This entry searches 11 crystals of space group Cm for an effective electron mass of 0.242 mₑ. A deviation of 0.020 mₑ is accepted. Each candidate is calculated in turn with PBEsol in CP2K 2026.2. The crystal structures had been relaxed beforehand with PBE.

The band gap of every candidate is known from earlier calculations. It is listed below.

```
candidate	band gap (eV)
MgZn2HgTe4	0.4
AlInSbP	0.4
ZnGeSn2O4	1.2
Al3InSb2P2	0.7
SrZr2PbO6	3.5
HfZnO3	2.4
Zn2HgPbTe4	0.8
RbNaAu6S4	1.0
Y2Sc3GaN6	0.4
ZnSiO3	0.7
Sc2SiGeO7	4.3
```

Among crystals of space group Cm, a larger band gap mostly goes with a larger effective electron mass. This rule comes from earlier results. It is used to pick the next candidate.

For ZnGeSn2O4, the first candidate, the effective electron mass is 0.505 mₑ.

The target is lower. Hence Al3InSb2P2 is tried, whose band gap is smaller at 0.7 eV. Its value is 0.248 mₑ.

With this result the search is complete after two runs. This crystal is the answer.